Screening crystals of three elements for a wanted formation energy

Target: a formation energy of −0.57 eV/atom, within 0.04 eV/atom, for one of 10 crystals of three elements. Calculations are done one at a time with HSE06 in the unnamed plane-wave code. Listed below is the mean atomic mass of every candidate, known in advance.

```
candidate         mean atomic mass (u)
HgZnTe2 (P3m1)                     130
Hg4SeS3 (Pmm2)                     122
InCuAu2 (I4/mmm)                   143
Cd5Te2Se3 (R3m)                    105
InRuPb (Imma)                      141
V2GaC (R-3m)                        46
InBiO3 (R3c)                        74
Y3Mg2Sn (P-3m1)                     72
Mg2CdSe3 (Cc)                       66
InNi6Sn (P-6m2)                     73
```

For crystals of three elements, earlier results link a higher mean atomic mass with a higher formation energy in most cases. Candidates are picked with this in mind.

1. First candidate: InNi6Sn, with a formation energy of −0.10 eV/atom.
2. Since the value is too high, a crystal with a lower mean atomic mass is chosen next. This is V2GaC, with 46 u, and it gives −0.56 eV/atom.

This crystal fits the target, and the search ends after two runs.